Our goal was a mean nearest-neighbour distance of 2.835 Å, within 0.001 Å, for Nb6PdPt (P4/mmm). The question was which biaxial strain in the (110) plane gave this, and we found out by calculation with PBE in VASP. We could only run calculations at -1, -0.5, 0, +0.5 and +1 %, so we limited the search to these settings.

The first run, at −0.5 %, gave 2.821 Å.

We were too low at this stage. Since stretching a crystal usually moves its atoms apart, we moved to +0.5 %, on the side that should correct this. That run gave 2.830 Å.

A straight line through the last two runs reached the target at about +1.06 %. The nearest setting available was +1 %, which gave 2.835 Å.

That was close enough, and the search ended here.